# Which of the films that contain magnesium reaches the target ionisation energy

The target is an ionisation energy of 8.12 eV, within 0.10 eV, among 13 films that contain magnesium. We evaluate the candidates singly with LAK in VASP 6.6.1. The structures come from a prior relaxation with PBE.

Previous calculations supply the band gap for each candidate, listed here.

| candidate | crystal structure | film | band gap (eV) |
|---|---|---|---|
| Mg2ZnCdO4(11-20) | R3m | 7.8 Å | 1.681 |
| CaMgF4(010) | Cmmm | 7.1 Å | 6.462 |
| MgTiO3(0001) | – | 9 Å, Ti at the surface | 2.724 |
| MgSiO3(100) | C2/m | 6.3 Å | 5.468 |
| Mg4CdSe5(11-20) | R3m | 4.3 Å | 3.286 |
| MgTe(10-10) | – | 12 Å, Te at the surface | 3.124 |
| MgTe2(111) | Pa-3 | 12.3 Å | 1.002 |
| MgSiN2(100) | Pna2_1 | 13.3 Å | 2.593 |
| Mg3Te2S(10-10) | – | 12 Å, S at the surface | 3.096 |
| LiMgP(10-10) | P-62m | 5.7 Å | 0.738 |
| Mg2AsI(11-20) | R3m | 8.8 Å | 1.877 |
| MgPbO2(100) | P4/nmm | 9.6 Å | 1.547 |
| Mg2TiGeO6(0001) | – | 9 Å, Ge at the surface | 3.946 |

Earlier work on films that contain magnesium shows the ionisation energy mostly rising together with the band gap, so candidates with a larger band gap are expected to have a higher ionisation energy.

CaMgF4(010) comes first and gives 9.04 eV.

Too high. The next candidate, MgSiO3(100), has a smaller band gap (5.468 eV) and yields 8.13 eV.

It is the crystal the search is after, so no further candidate is checked.